### Finding the biaxial strain in the (001) plane that gives Li3CuO3 (P4_2/mnm) a chosen in-plane stress

The in-plane stress of Li3CuO3 (P4_2/mnm) is to be brought to -3.473 GPa, within 0.400 GPa, by choosing the biaxial strain in the (001) plane. PBE calculations in VASP are used. Calculations are available only at -3, -1.5, +1.5 and +3 %.

At -1.5 %, the first result is -1.902 GPa.

So far the value was too high. The search moved to -3 % because more stretching needs more tensile stress. This run gave -3.647 GPa.

The value is within the tolerance of the target, so the search stopped.

Between the runs, an interpolation puts exactly -3.473 GPa at about -2.85 %.